### Worked exercise: setting the strain normal to the plane of InSb (zinc blende) through the biaxial strain in the (111) plane

Task: find the biaxial strain in the (111) plane that gave InSb (zinc blende) a strain normal to the plane of −0.742 %, to within 0.100 %. The calculations were done with PBE+D4 in CP2K. The available settings were -2, -1, +1 and +2 %, and no calculations were made between or beyond them.

The search started with a run at −2 %, which gave 1.324 %.

Given a value that was too high, and given that a crystal that is stretched in a plane usually gets thinner across it, the search moved to −1 %. The calculation returned 0.665 %.

Drawing a straight line through the last two results, we estimated the target at about +1.1 %. We ran at +1 %, the nearest available setting, and obtained −0.676 %.

With the result inside the tolerance around the target of −0.742 %, the search finished after three runs.